Which of 10 crystals that contain magnesium has a band gap of 2.122 eV, within 0.080 eV? We calculate the band gap with LDA (VWN) in FLEUR MaX-R8.1, one candidate at a time. The structures were not relaxed with the method used for these calculations. They come from an earlier relaxation with PBEsol. The following table lists the candidates together with their known mean atomic mass.

| candidate | mean atomic mass (u) |
|---|---|
| Mg2CdO3 (Immm) | 34.8 |
| MgZr3 (Pm-3n) | 74.5 |
| MgBeSe2 (R-3m) | 47.8 |
| MgZnO2 (Pmc2_1) | 30.4 |
| Mg5Zn (P2/m) | 31.2 |
| LiMgRhSn (F-43m) | 63.2 |
| Mg3PbSe2S2 (Cmmm) | 62.8 |
| Mg6SeS5 (P3m1) | 32.1 |
| MgZnTeSe (R3m) | 74.1 |
| MgZnO2 (P3m1) | 30.4 |

We can use a trend from earlier results for crystals that contain magnesium: those with a higher mean atomic mass mostly show a smaller band gap.

Starting with MgBeSe2, we obtain 0.893 eV. This is too low, so we move to a crystal with a lower mean atomic mass: MgZnO2 (Pmc2_1), with 30.4 u. It gives 2.070 eV. This crystal therefore meets the target of 2.122 eV, and the search is complete.